At which pressure does the maximum zone-centre phonon frequency without LO shift of K2CuBiBr6 (Fm-3m) come to 212.5 cm⁻¹, within 2.0 cm⁻¹? This is determined with PBE in VASP 6.6.1. Runs exist for 0, 1, 2 and 4 GPa and for no other setting.

The first run, at 0 GPa, gives 169.7 cm⁻¹. With the first run at an end of the range and its value too low, the remaining candidates all lie on one side. 1 GPa comes next and yields 182.2 cm⁻¹. From a straight line through the last two results, the target lies at about 3.4 GPa. We run at 4 GPa, the nearest setting available, and obtain 212.4 cm⁻¹. This lies within tolerance, so the search stops after three runs.